## The transverse strain of GeSe2 (I-42d) as a function of strain along [001] under uniaxial stress

At which strain along [001] under uniaxial stress does the transverse strain of GeSe2 (I-42d) come to −0.506 %, within 0.060 %? We answer this with PBEsol calculations in the unnamed code. Calculations are available only at -1, -0.5, +0.5 and +1 %.

The first run, at +1 %, gives −0.621 %.

It is known that a crystal that is stretched in one direction usually shrinks across it. As the result was too low, the search moved to −0.5 % and obtained 0.304 %.

The runs at −0.5 % and +1 % enclose the target. We therefore choose +0.5 %, between them, which gives −0.310 %.

Between +0.5 % and +1 %, two adjacent settings, the result passes through −0.506 % without either run falling within the tolerance. The search thus ends without a match. The nearest result, −0.621 %, belongs to +1 %, and interpolation places the target at about +0.82 %.